Among 10 films that contain strontium, we want one whose ionisation energy comes to 4.380 eV, within 0.100 eV. Calculations run one candidate at a time with PBE in GPAW.

We already have the band gap for all candidates from earlier calculations. Here they are:

| candidate | crystal structure | film | band gap (eV) |
|---|---|---|---|
| BaSrZr2O6(100) | I-42m | 8.8 Å | 3.573 |
| Sr2ZrHfO6(001) | P2_1/c | 5.9 Å | 3.170 |
| SrMg2Bi2(11-20) | P-3m1 | 4.8 Å | 1.309 |
| Sr3Ca3Ti6S4O14(100) | – | 8 Å, S at the surface | 1.364 |
| Sr2ZrSnO6(100) | I4/m | 11.6 Å | 2.745 |
| Ba3SrBi2(100) | Immm | 10.6 Å | 0.171 |
| Sr4Bi2O(100) | I4/mmm | 10.1 Å | 0.159 |
| BaSrS2(001) | – | 12 Å, Ba at the surface | 2.198 |
| SrIn2P2(11-20) | P6_3/mmc | 4.1 Å | 0.719 |
| SrIn2As2(11-20) | P6_3/mmc | 8.6 Å | 0.225 |

In earlier results for films that contain strontium, the ones whose band gap is larger mostly have an ionisation energy that is higher, so the band gap is a useful guide here.

1. The search begins with Sr2ZrSnO6(100). Its ionisation energy is 5.960 eV.
2. Being too high, this points towards a smaller band gap. The candidate SrMg2Bi2(11-20), with a band gap of 1.309 eV, gives 4.427 eV.

That fits the target of 4.380 eV, so this crystal is the answer.